The search covers 11 crystals that contain nitrogen, looking for a band gap of 1.316 eV with a tolerance of 0.050 eV. Each candidate is calculated separately with PBEsol in Quantum ESPRESSO 7.5.

Each candidate comes with a known mean atomic mass, listed here.

```json
[
  {"candidate": "Hf2SiGe3N8", "structure": "R-3m", "mean atomic mass (u)": 51},
  {"candidate": "HfNb2N3", "structure": "I4/mmm", "mean atomic mass (u)": 68},
  {"candidate": "HfNb2CN2", "structure": "I4/mmm", "mean atomic mass (u)": 67},
  {"candidate": "YAl3N4", "structure": "C2/m", "mean atomic mass (u)": 28},
  {"candidate": "AlGaIn2N4", "structure": "P1", "mean atomic mass (u)": 48},
  {"candidate": "YScAlN3", "structure": "I4mm", "mean atomic mass (u)": 34},
  {"candidate": "YScAl2N4", "structure": "Pmmm", "mean atomic mass (u)": 30},
  {"candidate": "Al3B3P2N4", "structure": "Cm", "mean atomic mass (u)": 19},
  {"candidate": "Ga4InN5", "structure": "I-4m2", "mean atomic mass (u)": 46},
  {"candidate": "ZnWN2", "structure": "P6_3/mmc", "mean atomic mass (u)": 69},
  {"candidate": "Mn2GaNiN", "structure": "P4/mmm", "mean atomic mass (u)": 50}
]
```

For crystals that contain nitrogen, earlier results link a higher mean atomic mass with a smaller band gap in most cases, which indicates where to look next. The search opens with AlGaIn2N4, at 0.513 eV. The next candidate, YAl3N4, has a lower mean atomic mass of 28 u, chosen because the last result was too low. Its result is 1.345 eV. With this result the crystal sought is found, and no further candidates are examined.